I was looking for one among 12 crystals that contain tellurium with an effective hole mass of 0.175 mₑ, to within 0.009 mₑ. Each candidate was calculated in turn in GPAW 26.7.0 using GLLB-SC. The structures were not relaxed in these runs, as that had already been done with PBEsol. I started from the minimum direct gap values that earlier calculations had produced for the candidates:

```
candidate             minimum direct gap (eV)
SnPb2TeSe2 (I4mm)                         0.5
Mg2Cd2Te3Se (Fmm2)                        2.6
Na2Te (antifluorite)                      4.5
BeTe (zinc blende)                        4.9
MgCdTe2 (P3m1)                            2.4
Zn3CdTe4 (Cm)                             1.8
Zn3Te2Se (I-4m2)                          1.9
HgPb5Te5S (Cm)                            1.4
MgCdTe2 (R3m)                             2.4
Zn2TeSe (P3m1)                            1.1
CdHgSnTe4 (I-4)                           0.5
Al2HgTe4 (I-4)                            2.1
```

Earlier results for crystals that contain tellurium showed that those with a larger minimum direct gap mostly had a larger effective hole mass, so I used that to guide the choice. The search began with Mg2Cd2Te3Se, for which I got 0.377 mₑ. That was too high, so I took a crystal with a smaller minimum direct gap next: Zn2TeSe, with a minimum direct gap of 1.1 eV. It gave 0.261 mₑ. The result was above the target, so the next candidate needed a smaller minimum direct gap. I chose SnPb2TeSe2 (0.5 eV), which gave 0.173 mₑ. That matched the target of 0.175 mₑ within the tolerance, which made this crystal the answer.